Calculations with PET-OMAD-S in UPET 0.3.1 are used to determine the biaxial strain in the (010) plane at which TaNbAsP (Imm2) has a volume per atom of 15.780 Å³, to within 0.040 Å³. Calculations are available only at the following settings: -3.6, -2.4, -1.2 and 0 %.

The first run, at 0 %, gives 16.303 Å³. The current value is too high, and the physics offers a clear guide here: stretching a crystal usually gives it more volume. Following this, the search turns to −2.4 %, where the value is 15.898 Å³. A straight line through the last two runs reaches the target at about −3.1 %. The nearest available setting is −3.6 %, which gives 15.691 Å³. The settings −3.6 % and −2.4 % are neighbours in the available range, and the target of 15.780 Å³ lies between their results, yet neither result falls within the tolerance. The closest is −3.6 %, with 15.691 Å³. A straight line between the two results would reach the target at about −3.1 %.